## A worked example: strain along [110] under uniaxial stress and the lattice thermal conductivity at 300 K of BP (zinc blende)

Here we search for one setting. What strain along [110] under uniaxial stress brings the lattice thermal conductivity at 300 K of BP (zinc blende) to 472 W/(m K)? We accept any result within 1 W/(m K). The runs use UPET with PET-MAD-S 1.6. We can only run the calculation at a fixed set of settings. These are -1.5, -1, -0.5 and 0 %.

First try: 0 %. This gives 466 W/(m K). The first run sat at the edge of the available settings. Its result was too low, so every remaining candidate lies on one side. We try −1 % and get 482 W/(m K). Fit a straight line to the last two points. The target falls at roughly −0.38 %. So we run at −0.5 %, the nearest setting. We get 473 W/(m K). This is close enough to the target of 472 W/(m K). We stop here.